Task: find which of 12 crystals of four elements has a band gap of 1.76 eV within 0.07 eV, calculating the band gap with PBE in CP2K for one candidate at a time. All structures had been relaxed with PBEsol first. Candidates with their known mean atomic mass:

| candidate | structure | mean atomic mass (u) |
|---|---|---|
| NbInGe2O6 | P4/mmm | 44.90 |
| ZrAl2PbO6 | P4/mmm | 44.84 |
| CuPb2TeO6 | I4/m | 70.15 |
| Zr2Hf2Si3Ge | Pm | 87.04 |
| LaFeAs2O6 | R3m | 44.06 |
| TiTa2PbSe8 | Cm | 104.06 |
| Zr2SiGeO8 | Pmm2 | 34.26 |
| CrCuSO | Pm | 40.90 |
| TiSi4GeN8 | Pm | 24.64 |
| Zn4CdSeS4 | R3m | 58.11 |
| TaW3C2N2 | Pmm2 | 98.06 |
| ZnCdSiTe4 | I-4 | 102.33 |

In earlier results for crystals of four elements, mean atomic masses and band gaps mostly move in opposite directions, a higher mean atomic mass going with a smaller band gap. This guides the choice.

First: LaFeAs2O6, giving 1.20 eV. Too low, hence TiSi4GeN8, with mean atomic mass 24.64 u, which is lower. It gives 2.05 eV. Linear estimate from the last two results: mean atomic mass about 31.27 u. Closest remaining: Zr2SiGeO8 at 34.26 u, result 1.73 eV. The result meets 1.76 eV within the tolerance, and this crystal is the one looked for.